The task is to find a biaxial strain in the (0001) plane for Ca4Cd4As3PCl4 (P-6m2). At that biaxial strain in the (0001) plane, the volume per atom should be 27.28 Å³, within 0.05 Å³. Calculations with PET-OMAD-S in UPET answer this. The settings at which a calculation may be performed are restricted to -0.5, 0, +0.5 and +1 %.

The search begins at 0 %. There the value is 27.43 Å³. So far the result was too high. It is known that stretching a crystal usually gives it more volume. That pointed to -0.5 % as the next setting. The run gave 27.19 Å³. Result: no setting fits. The neighbours -0.5 % and 0 % straddle the target of 27.28 Å³. Both miss it by more than the tolerance. The closer value is 27.19 Å³, for -0.5 %. A straight line between the two results reaches the target at about -0.31 %.